## Finding the pressure that gives WMo3Te3Se5 (P3m1) a target band gap

At which pressure does the band gap of WMo3Te3Se5 (P3m1) reach 0.309 eV, within 0.020 eV? You answer this with GLLB-SC calculations in GPAW. The crystal structures were relaxed with rev-vdW-DF2 before these calculations. You can run the calculation only at 0, 2, 4 and 8 GPa.

Run one uses 0 GPa and returns 0.652 eV. The first value is too high, and the setting behind it already lies at the edge of the range. The remaining candidates all lie on one side, and 4 GPa comes next. It yields 0.486 eV.

A straight line through the last two runs reaches the target at about 8.3 GPa. The nearest available setting is 8 GPa, which gives 0.303 eV. The value is within the tolerance, and the search ends after three runs.

For reference, the table below repeats each run from this section in the order in which it was performed.

```
pressure (GPa)  band gap (eV)
0                       0.652
4                       0.486
8                       0.303
```